Our aim is a crystal with an elastic constant C44 of 26.2 GPa, within 2.0 GPa, among 9 crystals that contain nitrogen. We calculate candidates one after the other with PET-OMAD-S+D3(BJ) in UPET.

Earlier calculations provide the formation energy of each candidate, listed below.

```
candidate          formation energy (eV/atom)
YInB2N4 (R3m)                          0.1582
Zr3Ge3N8 (P-6)                        -0.7855
AlBAsN (R3m)                          -0.6385
Y2Al5InN8 (R-3m)                      -1.2400
Sc2AlGaN4 (P3m1)                      -1.4175
ScAl2InN4 (P-42m)                     -1.1683
ZnSiN2 (P3m1)                         -0.6859
ScInN2 (P3m1)                         -0.9482
AlGa2As2N (I-4m2)                     -0.1976
```

For crystals that contain nitrogen, earlier results show that the elastic constant C44 mostly falls as the formation energy rises, with a higher formation energy giving a lower elastic constant C44. This steers the search.

For ScAl2InN4, the first candidate, we get 84.3 GPa.

Too high. We therefore turn to AlGa2As2N, whose formation energy is higher at -0.1976 eV/atom, and obtain 55.8 GPa.

To bring the value down, we take YInB2N4, a crystal with a higher formation energy of 0.1582 eV/atom. The result is 25.1 GPa.

The result identifies this crystal as the one sought, which completes the search.